Which of the crystals that contain potassium has the maximum zone-centre phonon frequency without LO shift I want?

I look for a maximum zone-centre phonon frequency without LO shift of 488.1 cm⁻¹, within 20.0 cm⁻¹, among 13 crystals that contain potassium. The calculations are done with PET-OMat-S in UPET, one crystal at a time. The table below lists the bulk modulus of every candidate, taken from earlier calculations.

```json
[
  {"candidate": "K2RuMoO6 (P4/mmm)", "bulk modulus (GPa)": 158.4},
  {"candidate": "KScFe2O4 (P4/mmm)", "bulk modulus (GPa)": 72.2},
  {"candidate": "KScTeS (R3m)", "bulk modulus (GPa)": 37.8},
  {"candidate": "K2IrMoO6 (P4/mmm)", "bulk modulus (GPa)": 162.2},
  {"candidate": "K2NbSbO6 (P4/mmm)", "bulk modulus (GPa)": 153.3},
  {"candidate": "KLiHfN2 (P-4m2)", "bulk modulus (GPa)": 58.8},
  {"candidate": "K8SeS3 (Pm-3m)", "bulk modulus (GPa)": 16.5},
  {"candidate": "KScAl2Au2 (Cm)", "bulk modulus (GPa)": 45.0},
  {"candidate": "K2CoAgF6 (Fm-3m)", "bulk modulus (GPa)": 49.6},
  {"candidate": "KEuZn5Pd5 (Cmm2)", "bulk modulus (GPa)": 78.2},
  {"candidate": "KNaGe7 (P3m1)", "bulk modulus (GPa)": 37.9},
  {"candidate": "K2TiMoO6 (P4/mmm)", "bulk modulus (GPa)": 149.5},
  {"candidate": "K4SrSe2I2 (P4/mmm)", "bulk modulus (GPa)": 11.2}
]
```

Within crystals that contain potassium, earlier results point to a trend: the bulk modulus and the maximum zone-centre phonon frequency without LO shift mostly increase together. I choose the next candidate with this in mind.

My first choice is K4SrSe2I2, with a result of 200.3 cm⁻¹. Too low, then. I move to KEuZn5Pd5, whose bulk modulus is higher at 78.2 GPa, and get 247.4 cm⁻¹. Since the value lies below the target, I choose a crystal with a higher bulk modulus. This is K2TiMoO6 (149.5 GPa), which gives 714.2 cm⁻¹. I was aiming for 488.1 cm⁻¹. By the guiding rule and what I have computed, the bulk modulus of the crystal I am after should lie between 78.2 GPa and 149.5 GPa. None of the remaining candidates sits in that interval, so I end the search. The closest was K2TiMoO6, at 714.2 cm⁻¹.